Which of these 15 crystals that contain zinc has a band gap of 2.157 eV, within 0.080 eV? We calculate the band gap one candidate at a time with WC in SIESTA 5.4.2. The crystal structures were relaxed beforehand with PBE.

Each candidate's mean atomic mass is known in advance, and the list is below.

| candidate | structure | mean atomic mass (u) |
|---|---|---|
| ZnAl2Se4 | spinel | 62.2 |
| Mg2Zn | P-62m | 38.0 |
| MgZnO2 | P3m1 | 30.4 |
| Zn3Co | P4_2/mnm | 63.8 |
| MgZn2HgO4 | P3m1 | 52.5 |
| Lu4MgZnPd2 | R-3m | 125.3 |
| CaZn2CdO4 | Amm2 | 43.4 |
| ZnBi | Pbca | 137.2 |
| Mg3ZnO4 | P3m1 | 25.3 |
| MgZn2CdO4 | Amm2 | 41.4 |
| ZnAlTlO4 | R3m | 51.5 |
| MgZnAl4O8 | F-43m | 23.3 |
| ZnGeAsP | R3m | 61.0 |
| LiLa2ZnTl2 | P-6m2 | 126.5 |
| MgZn3O4 | P3m1 | 35.6 |

We lean on earlier results for crystals that contain zinc, in which a higher mean atomic mass mostly goes together with a smaller band gap.

The first candidate is MgZnO2, and it gives 1.753 eV. Too low. Going to a lower mean atomic mass, we tried MgZnAl4O8 (23.3 u) and got 4.307 eV. Going by a linear estimate from the last two results, the target lies at a mean atomic mass of about 29.3 u. The best match left is Mg3ZnO4 at 25.3 u, giving 2.124 eV. So this is the crystal we were looking for, and the search ends after three runs.